Screening crystals that contain phosphorus for a target Young's modulus

Among 10 crystals that contain phosphorus, a crystal is sought whose Young's modulus lies within 10 GPa of 399 GPa. The Young's modulus is obtained candidate by candidate from PBEsol calculations in GPAW 26.7.0.

For each candidate, the volume per atom has been determined in earlier calculations. These values are as follows.

| candidate | structure | volume per atom (Å³) |
|---|---|---|
| NbP | WC type | 15.582 |
| In3AuP2Te2 | P-4m2 | 28.752 |
| AlBSbP | P3m1 | 19.260 |
| ZnGeAsP | I2_12_12_1 | 21.046 |
| Al4AsP3 | Amm2 | 21.103 |
| ZnSiAsP | I2_12_12_1 | 20.012 |
| CaAlPO | P6_3mc | 17.342 |
| Al4Sb2AsP | I-4 | 25.105 |
| B2PN | P3m1 | 8.694 |
| OsP2 | Pnnm | 14.561 |

Earlier results for crystals that contain phosphorus show that those with a larger volume per atom mostly have a lower Young's modulus, and this guides the choice of candidates.

1. The search started from Al4Sb2AsP, for which the calculated Young's modulus is 89 GPa.
2. The last result is too low, so a crystal with a smaller volume per atom was taken next: OsP2, with a volume per atom of 14.561 Å³. It gave 399 GPa.

This identifies the crystal sought, and no further candidates need to be examined.